### Which of the point defects in crystals that contain oxygen has the target maximum atomic orbital moment?

Which of 10 point defects in crystals that contain oxygen has a maximum atomic orbital moment of 0.069 μB, within 0.003 μB? We calculate the maximum atomic orbital moment one candidate at a time with PBEsol+SOC in VASP 6.6.1. For the structures, we relied on a prior relaxation with r2SCAN.

We already have the maximum atomic spin moment for all candidates from earlier calculations. Here they are:

| candidate | crystal structure | defect | max. spin moment of an atom (μB) |
|---|---|---|---|
| CaRu2O6 | P-31m | O vacancy, cell of 26 atoms | 0.533 |
| SrRu2O6 | P-31m | Cl-doped, cell of 27 atoms | 0.571 |
| SnO2 | P4_2/mnm | Co-doped, cell of 24 atoms | 0.727 |
| CaAl2O4 | P2_1/m | Sc-doped, cell of 28 atoms | 0.601 |
| LaTaO4 | Cmc2_1 | Ba-doped, cell of 24 atoms | 0.348 |
| MgAl2O4 | Cmcm | Fe-doped, cell of 42 atoms | 3.527 |
| BeO | wurtzite | middle pair of P dopants, cell of 32 atoms | 0.326 |
| Mg14Ge5O24 | Pbam | Mg vacancy (site 6 of 6), cell of 85 atoms | 0.383 |
| LaY2Sc3O9 | Cm | Ca-doped, cell of 30 atoms | 0.392 |
| BaNiO2 | Cmcm | 25% Al | 0.365 |

To pick the next candidate, it helps that in earlier results for point defects in crystals that contain oxygen, those with a larger maximum atomic spin moment mostly had a larger maximum atomic orbital moment.

The search begins with BeO (middle pair of P dopants). Its maximum atomic orbital moment is 0.001 μB.

That is too low, so a crystal with a larger maximum atomic spin moment is next: Fe-doped MgAl2O4, whose maximum atomic spin moment is 3.527 μB. It gives 0.070 μB.

That matches the target of 0.069 μB, and the search ends after two runs.